Among 13 crystals of three elements, we look for one whose mean nearest-neighbour distance comes to 1.966 Å, with a tolerance of 0.020 Å. We compute the mean nearest-neighbour distance candidate by candidate, using vdW-DF-C09 in SIESTA.

The following table gives the mean atomic mass for each candidate, which is known before the search.

<table>
<tr><th>candidate</th><th>structure</th><th>mean atomic mass (u)</th></tr>
<tr><td>Nb2AsP</td><td>Imm2</td><td>73</td></tr>
<tr><td>LuAlO3</td><td>R3c</td><td>50</td></tr>
<tr><td>CoNi3Si8</td><td>C2/m</td><td>38</td></tr>
<tr><td>SrRuO3</td><td>Imma</td><td>47</td></tr>
<tr><td>GeSnO2</td><td>I4mm</td><td>56</td></tr>
<tr><td>CdSnSb2</td><td>P3m1</td><td>119</td></tr>
<tr><td>Al3InAs4</td><td>P-43m</td><td>62</td></tr>
<tr><td>LuAsS4</td><td>I4_1/amd</td><td>63</td></tr>
<tr><td>CdCuO2</td><td>P4/mmm</td><td>52</td></tr>
<tr><td>YGa5N6</td><td>Cm</td><td>43</td></tr>
<tr><td>ScSbS2</td><td>C2/c</td><td>58</td></tr>
<tr><td>Pt4Si3Ge</td><td>R3m</td><td>117</td></tr>
<tr><td>SiPbP2</td><td>R3m</td><td>74</td></tr>
</table>

Earlier results show a trend for crystals of three elements. When their mean atomic mass is higher, their mean nearest-neighbour distance is mostly larger as well, so I let this guide the choice.

For the first candidate, Nb2AsP, we obtain 2.555 Å. Because the result is too high, we move to a lower mean atomic mass and choose YGa5N6 (43 u). Its result is 1.977 Å. The result falls within the tolerance, so this is the crystal the search is after.